Searching among crystals that contain aluminium for a target minimum direct gap

Among 10 crystals that contain aluminium, we look for a minimum direct gap of 2.675 eV, within 0.100 eV. The minimum direct gap of each candidate is calculated in turn, with revPBE+D3(BJ) in SIESTA 5.4.2. For every candidate we already know the mean atomic mass, as the following table shows.

| candidate | mean atomic mass (u) |
|---|---|
| AlN (wurtzite) | 20 |
| K2NaAlF6 (Fm-3m) | 24 |
| Al3AsP2 (P3m1) | 36 |
| ZnAl2S4 (spinel) | 35 |
| Al2InAs3 (P3m1) | 66 |
| Al2SeS (P-3m1) | 41 |
| Al8Te2Se3S3 (P3m1) | 50 |
| ZnAl2S4 (R3m) | 35 |
| Al2CdS4 (spinel) | 42 |
| AlIn2N3 (Cmc2_1) | 50 |

We can use what is known about crystals that contain aluminium. In earlier results, those with a higher mean atomic mass mostly had a smaller minimum direct gap, and we choose the next candidate accordingly.

We start with Al2InAs3. Its minimum direct gap is 1.052 eV. The result is below the target, so the next candidate should have a lower mean atomic mass. We take Al8Te2Se3S3, whose mean atomic mass is 50 u, and get 1.349 eV. Too low. We therefore choose Al2SeS, with a lower mean atomic mass of 41 u, and obtain 2.357 eV. A linear estimate from the last two results points to a mean atomic mass near 38 u. The closest remaining candidate is Al3AsP2 (36 u), which gives 2.523 eV. That is too low, so we turn to a crystal with a lower mean atomic mass: ZnAl2S4 (spinel), with 35 u. It gives 2.576 eV. So this crystal fits the target within the tolerance, and we stop here.